The target is a shear modulus of 57 GPa for SrO (rock salt), with a tolerance of 1 GPa. The setting varied is share of Sr replaced by Mg. Each run is a SevenNet-l3i5+D3(BJ) calculation in SevenNet. The settings that can be computed are 0, 25, 50 and 75 %.

The first run, at 25 %, gives 61 GPa. The result is too high. With only one point, the direction is unknown. A second run at 75 % gives 84 GPa. Moving that way made things worse. The other side is tried next, at 0 %. The result is 57 GPa. That is within the allowed distance from 57 GPa. The search is complete.